Of 8 crystals of space group Cmcm, one is sought whose effective hole mass is 0.48 mₑ, within 0.06 mₑ. Runs use PBEsol in VASP, one candidate after another.

From earlier calculations, the candidates have the following values of minimum direct gap.

```json
[
  {"candidate": "Li4ZrO4", "minimum direct gap (eV)": 4.63},
  {"candidate": "Ta3N5", "minimum direct gap (eV)": 1.38},
  {"candidate": "NaLiCrO4", "minimum direct gap (eV)": 2.67},
  {"candidate": "KAuSe", "minimum direct gap (eV)": 2.03},
  {"candidate": "CsInCl2", "minimum direct gap (eV)": 1.43},
  {"candidate": "RbAuSe", "minimum direct gap (eV)": 1.95},
  {"candidate": "CsAuSe", "minimum direct gap (eV)": 1.86},
  {"candidate": "MgMoO4", "minimum direct gap (eV)": 3.96}
]
```

Earlier results suggest a rule for crystals of space group Cmcm. Those with a larger minimum direct gap mostly show a larger effective hole mass, and the next candidate is picked accordingly. The search starts with KAuSe, whose effective hole mass comes out at 0.72 mₑ. Above the target, so the search moves to a smaller minimum direct gap. CsAuSe, with 1.86 eV, gives 0.75 mₑ. CsAuSe does not follow the guide: its result is further off. Minimum direct gap alone does not decide the matter, and the search continues. Since the value is too high, CsInCl2 is chosen for its smaller minimum direct gap of 1.43 eV. Its result is 0.58 mₑ. Too high. The next candidate should have a smaller minimum direct gap, so Ta3N5 (1.38 eV) is tried. It gives 0.52 mₑ. That result meets the target of 0.48 mₑ, and the search stops after four runs.